Search among crystals that contain osmium for a given density

The question is which of 8 crystals that contain osmium reaches a density of 17.3 g/cm³, within 0.2 g/cm³. Candidates are calculated one after another using PBE in VASP 6.6.1. The table gives the mean atomic mass of each candidate, known in advance.

| candidate | structure | mean atomic mass (u) |
|---|---|---|
| NaOs | P3m1 | 107 |
| TiOs3 | Fm-3m | 155 |
| OsO | zinc blende | 103 |
| NbOs2Te3 | P-3m1 | 143 |
| OsTe | CsCl type | 159 |
| TiOs | CsCl type | 119 |
| HfOs | CsCl type | 184 |
| ZrOs3 | P6_3/mmc | 165 |

Earlier results for crystals that contain osmium show that those with a higher mean atomic mass mostly have a higher density. This guides the choice.

The first candidate is OsTe. Its density comes out as 14.2 g/cm³. To raise the result, the next crystal has a higher mean atomic mass: HfOs, at 184 u. Its calculation gives 17.7 g/cm³. That is too high, so the next candidate should have a lower mean atomic mass: ZrOs3, with 165 u, which gives 17.3 g/cm³. Close enough to 17.3 g/cm³, so this crystal is the one looked for.